Searching among germanium-doped crystals for a set value of maximum gap near the Fermi level

The goal is to find, among 8 germanium-doped crystals, a crystal with a maximum gap near the Fermi level of 0.714 eV. A deviation of 0.090 eV is accepted. The maximum gap near the Fermi level of each candidate is computed separately with PBE in VASP.

The table below gives the distance to the site's neighbours of each candidate, taken from earlier calculations.

| candidate | crystal structure | defect | mean distance to neighbours (Å) |
|---|---|---|---|
| Al5AsP4 | I-4 | Ge-doped, cell of 40 atoms | 2.46 |
| Mg3P2 | Ia-3 | Ge-doped, cell of 40 atoms | 2.68 |
| SiC7 | P-42m | Ge-doped, −1% biaxial strain in the (001) plane, cell of 32 atoms | 1.81 |
| Si2N2O | Cmc2_1 | Ge-doped, cell of 30 atoms | 1.82 |
| Ba3SrNb2O9 | P-3m1 | Ge-doped, cell of 30 atoms | 1.87 |
| LiP5 | Pna2_1 | Ge-doped, cell of 24 atoms | 2.42 |
| AlP | wurtzite | Ge-doped, cell of 36 atoms | 2.46 |
| B3SbAs2 | Cm | Ge-doped, cell of 36 atoms | 2.13 |

Earlier results indicate a rule for germanium-doped crystals. Those with a larger distance to the site's neighbours mostly show a smaller maximum gap near the Fermi level. The search relies on this rule.

We start with Ge-doped LiP5. The calculation gives 0.243 eV. The result falls short of the target. So we choose Ge-doped Ba3SrNb2O9, whose distance to the site's neighbours is smaller at 1.87 Å. Its result is 2.845 eV. The target is lower than this result. A candidate with a larger distance to the site's neighbours is therefore chosen. Ge-doped B3SbAs2, at 2.13 Å, gives 0.916 eV. After three runs, the screening stops without a suitable crystal. The wanted distance to the site's neighbours should lie between 2.13 Å and 2.42 Å, given the results and the rule that guided the search. No candidate left to try falls inside this window. The nearest value came from Ge-doped B3SbAs2, with 0.916 eV.